Task: find the biaxial strain in the (001) plane at which the volume per atom of GaInCu2S4 (I-4) reaches 19.680 Å³, within 0.010 Å³. Calculations with MACE-MPA-0+D3(BJ) in MACE answer this. The answer must come from runs at -1.5, -1, -0.5 and 0 %, since these are the only settings that can be computed.

Starting at 0 % gives 19.739 Å³. The current value is too high, and stretching a crystal usually gives it more volume. The search therefore moves to -1 %. The result there is 19.608 Å³. A straight-line estimate gives about -0.45 %. The nearest setting, -0.5 %, yields 19.674 Å³. The target is met within the tolerance, which ends the search.

The table below lists all runs described above, in the order in which they were made.

| strain (%) | volume per atom (Å³) |
|---|---|
| 0 | 19.739 |
| -1 | 19.608 |
| -0.5 | 19.674 |